# Determination of the strain along [11-20] under uniaxial stress at which W2Se3S (P-6m2) reaches a specified volume per atom

The question addressed here is what strain along [11-20] under uniaxial stress gives W2Se3S (P-6m2) a volume per atom of 17.900 Å³, within 0.020 Å³. It is answered by a sequence of GFN1-xTB calculations in tblite 0.8.0. Calculations are available only at the following settings: -3, -2, -1 and 0 %.

The search begins at -2 %, where the result is 18.054 Å³. So far the result is too high. It is known that stretching a crystal usually gives it more volume. The search therefore moves to -3 %, which yields 17.910 Å³. This value meets the target of 17.900 Å³ within the tolerance, which concludes the search.